Among 8 crystals of space group R3m that contain selenium, a crystal with a density of 5.7 g/cm³ within 0.1 g/cm³ is sought. The density is obtained for one candidate after another from PBEsol calculations in SIESTA 5.4.2.

The table below lists the known mean atomic mass for each candidate.

| candidate | mean atomic mass (u) |
|---|---|
| Zn4Te3Se | 90.4 |
| SnPbSeS | 109.2 |
| Cd4Te3Se | 113.9 |
| Cu3AsSe3S | 66.8 |
| Zn3CdSe2S2 | 66.3 |
| Cd2TeSe | 107.8 |
| Hg4Te3Se | 158.0 |
| Mg4Te3Se | 69.9 |

The selection relies on a trend seen in earlier results for crystals of space group R3m that contain selenium: those with a higher mean atomic mass mostly have a higher density.

A first calculation, for Cu3AsSe3S, gives 5.3 g/cm³. With the result too low, a candidate with a higher mean atomic mass is selected, namely Mg4Te3Se at 69.9 u. It yields 3.6 g/cm³. The value for Mg4Te3Se departs from the target in the direction opposite to that expected. Factors other than the mean atomic mass are therefore involved. The search is continued. Since the result falls short of the target, the next candidate should have a higher mean atomic mass. This is Cd4Te3Se (113.9 u), which gives 5.8 g/cm³. This is the crystal that was sought, and the search ends.